This section finds the biaxial strain in the (0001) plane at which W2TeSe3 (P3m1) has a density of 9.442 g/cm³, within 0.040 g/cm³. The runs use LDA in VASP. Runs are available only at -3, -1.5, 0, +1.5 and +3 %.

Starting at -1.5 %, the value is 10.014 g/cm³. So far the value is too high. It is known that stretching a crystal usually lowers its density. The search therefore moves to 0 %, which gives 9.786 g/cm³. The result moved the right way, not far enough. The search goes on to +3 %, which gives 9.357 g/cm³. The results at 0 % and +3 % enclose the target. The next run is at +1.5 %, which lies between them. It gives 9.569 g/cm³. The settings +1.5 % and +3 % are neighbours. The target of 9.442 g/cm³ lies between their results. Neither result is within the tolerance. The closest is +3 %, with 9.357 g/cm³. A straight line between the two results reaches the target at about +2.4 %.